We look for a crystal with a band gap of 1.121 eV, allowing 0.100 eV. There are 12 candidates, all crystals that contain yttrium. The calculations use PBEsol in VASP, one candidate at a time.

The mean atomic mass of each candidate is already known:

\begin{tabular}{lrr}
\hline
candidate & structure & mean atomic mass (u) \\
\hline
YAl4Ga3N8 & Cm & 32.38 \\
Y2SeC & R-3m & 67.20 \\
Y2Al3Ga3N8 & Pm & 36.25 \\
K2LaYTe4 & C2/m & 102.05 \\
YAl6GaN8 & Pm & 27.04 \\
YGa2N3 & P-3m1 & 45.06 \\
Y2ScAlO6 & P-6m2 & 34.57 \\
Y4O & Pm-3m & 74.32 \\
Ba3Y2S6 & I4/mmm & 71.11 \\
YSb & NiAs type & 105.33 \\
Ba4Y2ScGaSe10 & Cm & 90.64 \\
YInP2 & P4/mmm & 66.42 \\
\hline
\end{tabular}

The rule for crystals that contain yttrium is simple. A higher mean atomic mass mostly comes with a smaller band gap. So mean atomic mass guides the search.

First candidate: YSb. Result: 0.000 eV. The value is too low. A lower mean atomic mass should help, so we try Y4O (74.32 u). It gives 0.000 eV. That is too low. So a crystal with a lower mean atomic mass is next: YGa2N3, with 45.06 u. It gives 1.093 eV. This crystal fits. The search stops here.